Task: among 14 crystals that contain aluminium, find one with a band gap of 0.9 eV ± 0.2 eV. Each candidate is calculated separately with r2SCAN in VASP 6.6.1. Previous calculations provide the mean nearest-neighbour distance for each candidate, shown in the table.

```
candidate     structure  mean nearest-neighbour distance (Å)
AlGaBiN            Pmm2                               2.1619
AlHO2              Pa-3                               1.3730
KAlO2             Fd-3m                               2.1227
ZnAlPS              R3m                               2.3175
Al3Pd5             Cmmm                               2.5927
HfNbAlC            P3m1                               2.3886
YAl5N6           P4/mmm                               1.9675
Sc2AlGaO6            R3                               1.9573
YAlIn2N4             Pm                               2.0418
Al4InN5            R-3m                               2.0643
Ti3Al8Mo           Amm2                               2.6896
Al2GaB3As6         P3m1                               2.2000
Al3Ga3As2PN3       P31m                               2.0502
Al2GaSb2N          P3m1                               2.3028
```

Earlier results for crystals that contain aluminium show that those with a larger mean nearest-neighbour distance mostly have a smaller band gap. This guides the choice of candidates.

Starting with Al2GaSb2N, the band gap comes out at 0.0 eV. Since that is too low, AlGaBiN, with a smaller mean nearest-neighbour distance of 2.1619 Å, is next. Result: 0.0 eV. Below the target. Next is YAlIn2N4, whose mean nearest-neighbour distance is smaller at 2.0418 Å, with a result of 1.1 eV. This is the crystal that was looked for. Total: three runs.